**Elastic constant C44 across crystals that contain scandium: search for a target value**

Goal: an elastic constant C44 of 16.62 GPa (tolerance 1.00 GPa) among 12 crystals that contain scandium. Method: CHGNet 0.3.0 in the chgnet package, one candidate per run. The mean nearest-neighbour distance of each candidate is known from earlier calculations and is listed below.

| candidate | mean nearest-neighbour distance (Å) |
|---|---|
| ScRu (CsCl type) | 2.78 |
| ScFeBi2O6 (R3) | 2.10 |
| ScInO3 (R3c) | 2.10 |
| ScNiBi (half-Heusler) | 2.71 |
| K2NaScF6 (Fm-3m) | 2.26 |
| ScNiSb (half-Heusler) | 2.65 |
| Mg3Sc (Cu3Au type) | 3.20 |
| CsK2ScV2O8 (P-3m1) | 2.01 |
| ScAl2 (cubic Laves) | 2.83 |
| ScGa (CsCl type) | 2.90 |
| ScIn3N4 (R3m) | 2.16 |
| LaScRuBiO6 (R3) | 2.14 |

For crystals that contain scandium, earlier results show that a larger mean nearest-neighbour distance mostly goes with a lower elastic constant C44, and I choose the next candidate on that basis.

1. Starting candidate: CsK2ScV2O8, result 20.28 GPa.
2. The result is above the target. Next came ScInO3, with a larger mean nearest-neighbour distance of 2.10 Å, which gave 56.59 GPa.
3. The result for ScInO3 moved away from the target, against the rule of thumb, so mean nearest-neighbour distance alone does not settle the matter. I continued the search. To bring the value down, I picked Mg3Sc, with a larger mean nearest-neighbour distance (3.20 Å), and got 16.92 GPa.

This crystal is the one I was looking for.